At which biaxial strain in the (001) plane the volume per atom of Al2GeSe (I-42d) comes to 23.929 Å³, within 0.040 Å³, is settled here by calculations with MS1 in VASP 6.6.1. Within this work, runs are possible at -2.4, -1.6, -0.8 and 0 % and at no other settings.

At -0.8 %, the first run yields 23.660 Å³. It is known that stretching a crystal usually gives it more volume. With the present value too low, the next run therefore uses 0 %, which yields 23.903 Å³. This is within the tolerance, so the search ends here.